The band gap across crystals of space group C2/m: looking for a given value

There are 13 crystals of space group C2/m to choose from. The target is a band gap of 4.4 eV, with a tolerance of 0.2 eV. The candidates are calculated one after another with BEEF-vdW in VASP. The mean atomic mass does not need to be calculated. The table lists it for every candidate.

| candidate | mean atomic mass (u) |
|---|---|
| Zn2SeS | 60.45 |
| Sc2Ge2O7 | 31.56 |
| Y2Si2S7 | 41.67 |
| Y2Si2O7 | 31.45 |
| Sr2Sb2S3O2 | 60.77 |
| CoRu5Sn6 | 106.38 |
| La2Si2O7 | 40.54 |
| Al4CuRh | 45.73 |
| WP2 | 81.93 |
| Y2Si2Se7 | 71.53 |
| VP2 | 37.63 |
| NbGaO4 | 37.77 |
| MoP2 | 52.63 |

The choice of candidate follows earlier results. For crystals of space group C2/m, the band gap mostly falls as the mean atomic mass rises.

The search begins with NbGaO4. Its band gap is 3.6 eV. This result is too low. So the next candidate should have a lower mean atomic mass. I chose Y2Si2O7, with a mean atomic mass of 31.45 u. It gives 5.0 eV. From the last two results, a straight line points to a mean atomic mass near 34.16 u. Among those left, Sc2Ge2O7 has the closest value, 31.56 u. The calculation gives 4.3 eV. The target of 4.4 eV is met within the tolerance. The search over crystals took three runs.